Find the uniaxial strain along z for which the volume per atom of SnO (P4/nmm) equals 16.08 Å³, within 0.02 Å³. The calculations use PBEsol and run in the unnamed code. A calculation is possible at -3, -2.4, -1.8, -1.2, -0.6 and 0 %, but at no other setting.

First, a run at 0 %. This gives 16.18 Å³.

We have a value that is too high. It is known that stretching a crystal usually gives it more volume. This points to -1.8 % as the next setting. That run gives 15.89 Å³.

A straight line through the last two runs reaches the target at about -0.62 %. The nearest setting available is -0.6 %. It gives 16.08 Å³.

That is within the tolerance, and no further run is needed.